Targeting a given Young's modulus within crystals of the CsCl type

Calculations with optB88-vdW in CP2K 2026.2 were performed for one candidate at a time, to identify which of 10 crystals of the CsCl type has a Young's modulus of 114.49 GPa within 8.00 GPa. The mean nearest-neighbour distance of each candidate, taken from earlier calculations, is listed below.

| candidate | mean nearest-neighbour distance (Å) |
|---|---|
| YZn | 3.091 |
| YAl | 3.123 |
| ScAg | 2.973 |
| HfZn | 2.861 |
| RuSi | 2.556 |
| ScPt | 2.852 |
| AlRu | 2.602 |
| CdAg | 2.953 |
| YAg | 3.147 |
| LaAg | 3.325 |

Among crystals of the CsCl type, a larger mean nearest-neighbour distance has mostly gone with a lower Young's modulus in earlier results, and the selection was made accordingly. The search starts with AlRu, which gives 263.84 GPa. This is above the target, so a crystal with a larger mean nearest-neighbour distance was chosen next: YZn, whose mean nearest-neighbour distance is 3.091 Å. It gives 82.79 GPa. A straight line through the last two points reaches the target at a mean nearest-neighbour distance of about 3.005 Å. Among the candidates not yet calculated, ScAg (2.973 Å) is closest and yields 83.61 GPa. Too low. Moving to a smaller mean nearest-neighbour distance, the next candidate is HfZn (2.861 Å), which yields 119.97 GPa. The result matches the target of 114.49 GPa within the tolerance, so this is the crystal sought.